On the biaxial strain in the (110) plane at which Mg3CdO4 (Pm-3m) attains a set volume per atom

For Mg3CdO4 (Pm-3m), the biaxial strain in the (110) plane is varied until the volume per atom equals 10.83 Å³ within 0.03 Å³. All runs use WC in SIESTA 5.4.2. No settings other than -1, 0, +1 and +2 % are available for runs.

At 0 %, the first result is 10.78 Å³.

So far the result is too low. It is known that stretching a crystal usually gives it more volume. The next setting was therefore +1 %, which gave 10.93 Å³. No available setting satisfies the tolerance. 0 % and +1 % are neighbours whose results enclose 10.83 Å³, but neither is close enough. 0 % is the closest, with 10.78 Å³. Linear interpolation between them gives about +0.3 %.